Target: a volume per atom of 11.581 Å³ (within 0.004 Å³) for CaHfO2F2 (R3m). The strain along [11-20] under uniaxial stress is varied and each setting is calculated with LDA in Quantum ESPRESSO. The entries for this crystal cover -2.4, -1.6, -0.8 and 0 % and no other settings.

The search begins at 0 % with a result of 11.613 Å³.

The last result is too high. As stretching a crystal usually gives it more volume, the next candidate is −0.8 %, whose run gives 11.583 Å³. With this run the target of 11.581 Å³ is reached within the tolerance, after two runs in all.